Which of 12 crystals of space group Cm has a minimum direct gap of 2.577 eV, within 0.100 eV? To answer this, the minimum direct gap is calculated candidate by candidate at the HSE06@PBE level using GPAW. Prior to these calculations, all structures were relaxed using rev-vdW-DF2. For each candidate, the mean atomic mass is available in advance and is shown below.

```json
[
  {"candidate": "MgGeSn2O4", "mean atomic mass (u)": 49.8},
  {"candidate": "SrSn3O4", "mean atomic mass (u)": 63.5},
  {"candidate": "WMoTe2Se2", "mean atomic mass (u)": 115.5},
  {"candidate": "AlB4N5", "mean atomic mass (u)": 14.0},
  {"candidate": "CdSn3O4", "mean atomic mass (u)": 66.6},
  {"candidate": "Mg2GeSnO4", "mean atomic mass (u)": 38.0},
  {"candidate": "BaSn3O4", "mean atomic mass (u)": 69.7},
  {"candidate": "Sn4Se5S3", "mean atomic mass (u)": 80.5},
  {"candidate": "ZnSn7S8", "mean atomic mass (u)": 72.1},
  {"candidate": "WMo3O12", "mean atomic mass (u)": 41.5},
  {"candidate": "W4Te7S", "mean atomic mass (u)": 138.4},
  {"candidate": "MgGeO2", "mean atomic mass (u)": 32.2}
]
```

Among crystals of space group Cm, previous calculations show that a higher mean atomic mass generally accompanies a smaller minimum direct gap. The selection is informed by this correlation. The first candidate, MgGeO2, gives a minimum direct gap of 2.799 eV. As this exceeds the target, a crystal with a higher mean atomic mass is chosen next: Mg2GeSnO4, with 38.0 u, which gives 2.540 eV. The target is reproduced within the tolerance, and this crystal is accordingly selected.